The aim was an elastic constant C11 of 169.7 GPa for SiGe3 (P3m1), to within 2.0 GPa, by adjusting the biaxial strain in the (0001) plane. The calculations used PBEsol in Quantum ESPRESSO 7.5. Runs are possible at -4.5, -3, -1.5 and 0 % and at no other settings.

At 0 %, the calculation gives 148.1 GPa. Since the starting point was an extreme setting and the result was too low, the search can only move in one direction. The next candidate is -3 %, and it yields 174.9 GPa. The next setting, -1.5 %, lies between -3 % and 0 %, whose results bracket the target. It gave 168.9 GPa. This meets the target within the tolerance. The search is complete after three runs.